Crystals that contain magnesium and their band gaps: finding the one we needed

We had 8 crystals that contain magnesium and wanted one with a band gap of 0.97 eV, give or take 0.10 eV. Each candidate took its own HSE06 calculation in the unnamed code, one after the other. Before any of this, the crystal structures had been relaxed with r2SCAN.

We already had the mean atomic mass for each candidate, as the table below shows.

| candidate | structure | mean atomic mass (u) |
|---|---|---|
| MgCuSn | half-Heusler | 68.9 |
| MgO2 | Pa-3 | 18.8 |
| MgZnO2 | R3m | 30.4 |
| MgCu2SnSe4 | I-42m | 73.2 |
| BaMgAgGe2 | I-4m2 | 83.0 |
| MgCd2O3 | P3m1 | 49.5 |
| Ca3MgO | Pm-3m | 32.1 |
| Mg2ZnCd3O6 | Cm | 45.6 |

We relied on a trend from earlier results for crystals that contain magnesium: a higher mean atomic mass mostly came with a smaller band gap.

1. Our first calculation was for BaMgAgGe2 and gave a band gap of 0.00 eV.
2. To bring the value up, the next pick had a lower mean atomic mass. It was MgCu2SnSe4, whose mean atomic mass was 73.2 u, and the result was 0.96 eV.

That result met the target, and we were done after two runs.